Screening crystals that contain oxygen for a crystal with a given mean nearest-neighbour distance

The task is to find, among 15 crystals that contain oxygen, one whose mean nearest-neighbour distance is 1.8178 Å, within 0.0100 Å. Candidates are calculated one after another with SevenNet-l3i5 in SevenNet. Below, each candidate appears with its mean atomic mass, which is already known.

| candidate | structure | mean atomic mass (u) |
|---|---|---|
| ZnGe2O5 | Cmcm | 36.33 |
| LaLuAl2O6 | Fm-3m | 46.38 |
| NaCu3O2 | R-3m | 40.94 |
| BaSrHf2O6 | Imm2 | 67.79 |
| CuCrO2 | R-3m | 36.88 |
| CaZrNbPbO6 | F-43m | 52.74 |
| Y2CN2O2 | P-3m1 | 35.69 |
| LiHf2BiO6 | P4/mmm | 66.89 |
| TiO | NiAs type | 31.93 |
| BaTi2PbO6 | R3m | 53.63 |
| KLaHf2O6 | P4/mmm | 63.10 |
| Na2TaNbO6 | P4/mmm | 41.58 |
| RuO2 | rutile | 44.36 |
| RbTaO3 | C2/m | 62.88 |
| SrHfO3 | P4/mbm | 62.82 |

For crystals that contain oxygen, earlier results show that the mean nearest-neighbour distance is mostly larger where the mean atomic mass is higher. We let this guide the search.

The calculation for BaTi2PbO6, our first candidate, gives a mean nearest-neighbour distance of 2.0318 Å. That result is too high, so a crystal with a lower mean atomic mass comes next: Y2CN2O2, whose mean atomic mass is 35.69 u. It gives 1.8132 Å. This crystal meets the target, and the search ends after two runs.